For ZrSnO4 (Cmmm), the aim is a band gap of 2.40 eV within 0.02 eV. The biaxial strain in the (010) plane is varied, and each setting is calculated with PBE in FLEUR MaX-R8.1. These calculations start from structures that had previously been relaxed with PBEsol. We were able to run the calculations at -3, -2, -1 and 0 %, and at no other settings.

Starting at 0 %, we obtain 2.24 eV. Since the value from the first run is too low and that run already used the end of the range, every remaining candidate lies on one side. The next candidate, -2 %, gives 2.53 eV.

Based on a linear estimate through the last two runs, the target should lie at about -1.1 %. At -1 %, the nearest available setting, the result is 2.39 eV. The search is therefore complete after three runs.